# Selecting a crystal from crystals that contain barium by its elastic constant C13

The aim of this numerical experiment is to find, among 10 crystals that contain barium, one whose elastic constant C13 is 44.24 GPa within 1.00 GPa. The elastic constant C13 is calculated with PBEsol in Quantum ESPRESSO 7.5, one candidate at a time. For each candidate, the mean nearest-neighbour distance is already known from previous calculations, as the table shows.

```
candidate,mean nearest-neighbour distance (Å)
BaSrH4 (P4/mmm),2.58
BaSn2Sb2 (P-3m1),3.04
Ba2SbF (P4/mmm),2.93
Ba2CuIO2 (R-3m),2.35
Ba2PI (R-3m),3.29
BaTiO3 (R3m),2.06
Ba2CaB2O6 (R-3m),1.73
BaCO3 (R3m),1.58
BaMg2As2 (P-3m1),2.82
BaWO4 (I4_1/a),1.95
```

For crystals that contain barium, earlier results indicate that a larger mean nearest-neighbour distance mostly comes with a lower elastic constant C13, so the next candidate is picked accordingly.

The search starts with BaSn2Sb2, whose elastic constant C13 is calculated to be 19.16 GPa.

To raise the value toward the target, a crystal with a smaller mean nearest-neighbour distance is chosen next: BaWO4, at 1.95 Å, which gives 44.81 GPa.

Since the value falls inside the tolerance, the search ends here with this crystal as the one sought.